The aim was to find, among 13 crystals of space group C222, a crystal whose volume per atom is 21.834 Å³ to within 0.600 Å³. Each candidate was calculated separately using r2SCAN in VASP 6.6.1.

Below, the candidates are listed with their mean atomic mass, known in advance.

| candidate | mean atomic mass (u) |
|---|---|
| GeC2O6 | 21 |
| Ti2NbVO8 | 31 |
| Cd3HgAs8 | 95 |
| Zr3TaSi8 | 57 |
| ZrHfSi2O8 | 38 |
| Ti2VMoSi8 | 39 |
| ZrHf2TiO8 | 52 |
| Si3GeC2 | 30 |
| Si5Pb3 | 95 |
| AgAuBi8 | 198 |
| WMo2Sn6 | 121 |
| ZrHfGe2O8 | 45 |
| GePb2O6 | 65 |

The choice of the next candidate is guided by earlier results for crystals of space group C222, in which a higher mean atomic mass mostly coincided with a larger volume per atom. The first candidate is Si3GeC2, with a calculated volume per atom of 13.332 Å³. Too low, so Cd3HgAs8 was next, as its mean atomic mass of 95 u is higher. The result was 25.587 Å³. A linear estimate from the last two points places the target near a mean atomic mass of 75 u. The closest remaining candidate is GePb2O6, at 65 u, which yielded 22.043 Å³. This crystal is accordingly the one that was being looked for, and no further candidates need to be examined.